At which pressure does the minimum direct gap of Li3BiS3 (R3c) reach 2.53 eV, within 0.03 eV? PW91 calculations in ABINIT 10.8.3 answer this. Before the property calculations, each structure was relaxed with PBEsol. Only 0, 5, 10, 15 and 20 GPa are available as settings for the runs.

At 0 GPa, the first result is 2.77 eV. The first run used an end setting of the range and its result was too high, so only settings on one side remain. The next is 10 GPa, which gives 2.36 eV. A straight line through the last two runs reaches the target near 5.9 GPa. The nearest available setting is 5 GPa, which gives 2.52 eV. The result is close enough to 2.53 eV, and the search ends here.

Table of the runs described above, in the order made:

| pressure (GPa) | minimum direct gap (eV) |
|---|---|
| 0 | 2.77 |
| 10 | 2.36 |
| 5 | 2.52 |